Finding the biaxial strain in the (0001) plane that gives MgGeN2 (P3m1) a chosen mean nearest-neighbour distance

The task is to find the biaxial strain in the (0001) plane at which MgGeN2 (P3m1) has a mean nearest-neighbour distance of 1.865 Å, within 0.001 Å. Calculations with PET-MAD-S 1.6, run in UPET, provide the answer. The available runs cover -1, -0.5, 0, +0.5 and +1 % and nothing in between.

At +1 %, the first calculation yields 1.880 Å. It is known that stretching a crystal usually moves its atoms apart. With the current value too high, the search moves to 0 % and obtains 1.872 Å.

Drawing a straight line through the last two points puts the target near −0.88 %. The closest setting we can use is −1 %, and it yields 1.865 Å. This lies close enough to the target to end the search.